To find the strain along [0001] under uniaxial stress that brings the mean nearest-neighbour distance of TaWN2 (P3m1) to 2.0006 Å (within 0.0020 Å), a series of PET-OMat-S calculations was run in UPET 0.3.1. Runs are available only at -2, -1, 0, +1 and +2 %.

First, at 0 %: 1.9843 Å.
At this stage the value is too low. Given that stretching a crystal usually moves its atoms apart, +1 % is the setting to try. It returns 1.9925 Å.
A straight line through the last two runs reaches the target at about +2.0 %. The nearest available setting is +2 %, which gives 2.0013 Å.
This lies within tolerance of the target of 2.0006 Å, and the search ends after three runs.